### Setting the mean nearest-neighbour distance of TaS2 (single layer) by adjusting the biaxial strain in its plane

At what biaxial strain in its plane does TaS2 (single layer) reach a mean nearest-neighbour distance of 2.474 Å, to within 0.001 Å? Calculations with PET-MAD-S 1.6 in UPET answer this. We can run calculations at 0, +0.75, +1.5 and +3 % and at no other settings.

Starting at 0 %, the result is 2.469 Å. So far the result is too low, and we know that stretching a crystal usually moves its atoms apart. That points to +0.75 % as the next setting. It gives 2.473 Å. This meets the target of 2.474 Å within the tolerance, so no further runs are needed.